Here the pressure is varied until the calculated volume per atom of Fe (bcc) lies within 0.02 Å³ of 11.23 Å³. All runs use PBE in the unnamed code. No runs can be made between the listed settings, which are 0, 0.9, 2.1 and 9 GPa.

The initial run is made at 0 GPa and returns 11.35 Å³. The value obtained so far is too high. Because pressure lowers the volume per atom, the search moves to 0.9 GPa, which gives 11.30 Å³.

From the last two points, a linear estimate places the target at roughly 2.16 GPa. The run at 2.1 GPa, the closest setting on offer, returns 11.24 Å³. The result is within the tolerance, so the workflow accepts it and stops the search.